Finding a crystal with a given shear modulus among crystals of space group Pm that contain nitrogen

We search 11 crystals of space group Pm that contain nitrogen for one with a shear modulus of 66.34 GPa, within 3.00 GPa, computing candidates one by one with PET-MAD-S 1.6+D3(BJ) in UPET.

Known values of the volume per atom, taken from earlier calculations, are given for all candidates in the table.

| candidate | volume per atom (Å³) |
|---|---|
| ScAlB2N4 | 8.48 |
| Y2AlGa3In2N8 | 13.78 |
| YAlGa2N4 | 12.54 |
| HfSi3GeSnN8 | 12.38 |
| Si3GeSn2N8 | 12.35 |
| YAl2Ga4InN8 | 12.28 |
| YSc4AlN6 | 11.33 |
| Hf3SiGe2N8 | 13.93 |
| SiGe4SnN8 | 12.47 |
| YScAl4N6 | 9.96 |
| YAlGa3In3N8 | 13.44 |

For crystals of space group Pm that contain nitrogen, earlier results mostly pair a larger volume per atom with a lower shear modulus. Candidates are picked with this in mind.

A first run on YScAl4N6 yields 126.10 GPa.

Above target, so we choose a larger volume per atom. YAlGa3In3N8 (13.44 Å³) gives 65.37 GPa.

With this result, the crystal that was looked for is found after two runs.